Calculations with PBEsol in VASP seek the biaxial strain in the (11-20) plane at which the band gap of BP (wurtzite) equals 0.818 eV, within 0.040 eV. Calculations are available only at -3.6, -2.4, -1.2 and 0 %.

The search starts at -2.4 %. This gives 0.359 eV. This is too low. One run does not show which way to go. A second run is made at -3.6 %. It gives 0.000 eV.

By a linear estimate, the target lies at about -0.9 %. The run is made at -1.2 %, the nearest possible setting. It yields 0.685 eV. The direction was right, but the step was too short. A run at 0 % follows. The result is 0.820 eV. The value is within the tolerance of the target, so the search stopped.